### Screening aluminium-doped crystals by substitution energy

Goal: a substitution energy of -3.539 eV, within 0.200 eV, among 13 aluminium-doped crystals. Candidates are calculated singly with r2SCAN in the unnamed code. Before the search, the change in volume per atom of each candidate is known from previous calculations, as listed below.

| candidate | crystal structure | defect | change in volume (%) |
|---|---|---|---|
| GaIn3Te4 | I-42m | Al-doped, cell of 32 atoms | 0.153 |
| CdZnS2 | R3m | Al-doped, cell of 32 atoms | 1.431 |
| TiNiO3 | R-3 | Al-doped, cell of 40 atoms | -0.753 |
| ZnHg2Te3 | C2 | Al-doped, cell of 24 atoms | -0.625 |
| Ba2ZnAsN | P2_1/m | Al-doped, cell of 40 atoms | 0.244 |
| W | bcc | Al-doped, cell of 32 atoms | -0.303 |
| Th2Sn3Bi3 | R-3m | Al-doped, cell of 32 atoms | -0.689 |
| GaIn | CsCl type | Al-doped, cell of 32 atoms | -0.276 |
| BeCdGe2As4 | I-4 | Al-doped, cell of 40 atoms | -0.195 |
| PbO2 | Pbcn | Al-doped, cell of 24 atoms | -4.184 |
| ZnCdSeS | R3m | Al-doped, cell of 32 atoms | 1.496 |
| SiGe7 | Pmn2_1 | Al-doped, cell of 32 atoms | 0.695 |
| Ti2GaN | P6_3/mmc | Al-doped, cell of 32 atoms | 0.174 |

Earlier results hold a useful trend for aluminium-doped crystals. Their substitution energies mostly rise with their changes in volume per atom, so a larger change in volume per atom points to a higher substitution energy, and this guides the choice.

First comes Al-doped GaIn, whose substitution energy is 0.293 eV. Too high, so we move to a smaller change in volume per atom. For Al-doped PbO2, with -4.184 %, the result is -3.468 eV. Its value matches the target of -3.539 eV within the tolerance, so this is the crystal we were looking for.